### Finding the share of Ni replaced by Pd at which Ni (fcc) reaches a target density

The aim of this search is to find the share of Ni replaced by Pd at which the density of Ni (fcc) reaches 10.577 g/cm³, within 0.100 g/cm³. Each setting is checked by a calculation with PBE in SIESTA. Runs are possible only at the following settings: 0, 25, 50, 75 and 100 %.

A first calculation at 0 % yields 8.995 g/cm³. With the starting setting at the edge of what is available and its result below the target, the search can only proceed in one direction. It moves to 25 %, where the calculation returns 9.774 g/cm³. Following a straight line through the previous two runs, the target should lie near 51 %. The nearest setting that can be used is 50 %, and it yields 10.354 g/cm³. Continuing in the same direction, which proved correct but insufficient, the run at 75 % yields 10.919 g/cm³. Between 50 % and 75 %, two neighbouring settings, the result crosses the target of 10.577 g/cm³, although neither run lands within the tolerance. The workflow reports 50 % as the closest, with 10.354 g/cm³, and notes that interpolating linearly between the two results gives about 60 %.